Tuning of the lattice parameter c of Os (hcp) by pressure

Sought is the pressure at which Os (hcp) has a lattice parameter c of 4.3069 Å, within 0.0009 Å. Calculations with PBEsol in VASP are used. Results can be obtained at 0, 1.5, 3, 4.5 and 6 GPa and at no intermediate or additional settings.

Starting at 0 GPa, the result is 4.3112 Å.

It is known that pressure usually shortens the lattice parameters. With the current value too high, 3 GPa was therefore chosen next, and 4.3025 Å was obtained.

A straight line through the last two runs reaches the target at about 1.5 GPa. The nearest available setting is 1.5 GPa, which gives 4.3068 Å.

This result lies within the tolerance of the target value, so no further runs were made.